Selection by substitution energy among palladium-doped crystals

The substitution energy of 12 palladium-doped crystals is calculated one candidate at a time, with PET-OMat-S in UPET, until one comes within 0.10 eV of -0.67 eV. Values of distance to the site's neighbours from earlier calculations are available for all candidates and are given below.

| candidate | crystal structure | defect | mean distance to neighbours (Å) |
|---|---|---|---|
| YGa5Co | P4/mmm | Pd-doped, cell of 28 atoms | 2.59 |
| NiSi2 | fluorite | Pd-doped, cell of 24 atoms | 2.45 |
| CdSe | wurtzite | Pd-doped, cell of 36 atoms | 2.55 |
| Ni4As3Se5 | R3 | Pd-doped, cell of 24 atoms | 2.55 |
| Ba2CaIrO6 | Fm-3m | Pd-doped, cell of 40 atoms | 2.01 |
| Cu2ZnSnSe4 | I-42m | Pd-doped, cell of 32 atoms | 2.48 |
| Ta | bcc | Pd-doped, cell of 32 atoms | 2.86 |
| Pt2SiGe | Pm | Pd-doped, cell of 32 atoms | 2.72 |
| HfTiIr2Si4 | Pm | Pd-doped, cell of 32 atoms | 2.72 |
| NiAs2 | Pnnm | Pd-doped, cell of 24 atoms | 2.50 |
| Al4CoCu2Ir | Cmm2 | Pd-doped, cell of 32 atoms | 2.70 |
| CdTe | zinc blende | Pd-doped, cell of 32 atoms | 2.67 |

Earlier results for palladium-doped crystals show that a larger distance to the site's neighbours mostly goes with a lower substitution energy. This tendency guided the choice of candidates. The search begins with Pd-doped CdTe, which gives 1.38 eV. The result lies above the target, so Pd-doped Ta, whose distance to the site's neighbours is larger at 2.86 Å, is calculated next. It yields -0.74 eV. As the result lies within the tolerance, the search ended with this crystal.